A crystal with a set mean nearest-neighbour distance among crystals of space group I4/mmm that contain chlorine

12 crystals of space group I4/mmm that contain chlorine are candidates. Target mean nearest-neighbour distance: 2.8023 Å, within 0.0300 Å. Each is calculated in turn with PBEsol in VASP. Known mean atomic mass of the candidates:

| candidate | mean atomic mass (u) |
|---|---|
| Cs4NaLiSb2Cl12 | 61.5 |
| Bi2Cl5F | 76.8 |
| Sr3Co2Cl2O5 | 44.3 |
| Ca2CrCl2O2 | 33.6 |
| Ce2MnN2Cl2 | 62.0 |
| Pb4CCl4 | 109.2 |
| Ca3Cu2Cl2O4 | 34.7 |
| Cs2InAgCl4F2 | 66.8 |
| Cs2NaLaBr2Cl4 | 72.9 |
| Cs2SiCl2F4 | 49.0 |
| Al2ClF5 | 23.1 |
| Tl2CdCl4 | 94.7 |

Among crystals of space group I4/mmm that contain chlorine, a higher mean atomic mass has mostly gone with a larger mean nearest-neighbour distance in earlier results. The choice follows this.

The first candidate, Sr3Co2Cl2O5, gives 2.2282 Å. That is too low, so the next candidate has a higher mean atomic mass: Tl2CdCl4, with 94.7 u. It gives 2.6948 Å. Linear estimate from the last two results: mean atomic mass about 106.3 u. Closest remaining is Pb4CCl4, at 109.2 u, giving 2.7927 Å. It is within tolerance, so this is the crystal sought.